## A search for a target density of HfTiO4 (Pmmm) by adjusting the strain along [010] under uniaxial stress

Using PBE in VASP, we search for the strain along [010] under uniaxial stress that gives HfTiO4 (Pmmm) a density of 6.77 g/cm³, within 0.01 g/cm³. At settings other than -1.5, -0.75, 0, +0.75 and +1.5 %, no runs could be done.

The search begins at -0.75 %, and the result there is 6.88 g/cm³. Up to this point the value was too high. It is known that stretching a crystal usually lowers its density, so the search moved to 0 % and obtained 6.84 g/cm³. A linear estimate based on the last two runs points to about +1.31 %. We therefore run at +1.5 %, the closest available setting, and obtain 6.77 g/cm³. This meets the target within the tolerance, which ended the search.